Sought among 9 crystals that contain molybdenum: a mean nearest-neighbour distance of 2.67 Å, within 0.03 Å. Candidates are calculated one at a time with LDA in SIESTA 5.4.2.

The candidates with their known mean atomic mass:

| candidate | mean atomic mass (u) |
|---|---|
| Al5Mo3 (P4/mmm) | 52.84 |
| TiReMo2Te8 (P-6m2) | 120.56 |
| HfTiMo2N2 (Pm) | 74.38 |
| Re2MoO9 (P4/mmm) | 51.03 |
| NbMo (R-3m) | 94.43 |
| ReMoSe2S2 (P3m1) | 84.04 |
| WMo3O8 (P2/m) | 49.97 |
| TaW2Mo2 (I4/mmm) | 148.11 |
| VWMo2SeO7 (Cm) | 51.47 |

Earlier results for crystals that contain molybdenum show that a higher mean atomic mass mostly goes with a larger mean nearest-neighbour distance. This guides the choice of candidates.

For ReMoSe2S2, the first candidate, mean nearest-neighbour distance is 2.43 Å.

Since the target is undershot, the next candidate is NbMo, whose mean atomic mass is higher at 94.43 u, and it returns 2.69 Å.

This crystal is the one looked for, and the search ends here.